Goal: find the thickness of a film with (111) faces at which the ionisation energy of Li2S (antifluorite) reaches 5.378 eV, within 0.005 eV. We run HSE06@PBE calculations in GPAW. We take structures that were relaxed beforehand with PBEsol, not with the method of these calculations. The only settings we can calculate are 6.6, 9.9, 13.1 and 16.4 Å.

First run at 9.9 Å: 5.328 eV. Below target, direction unknown. Second run at 6.6 Å: 5.381 eV. The result falls within the tolerance, and the search ends.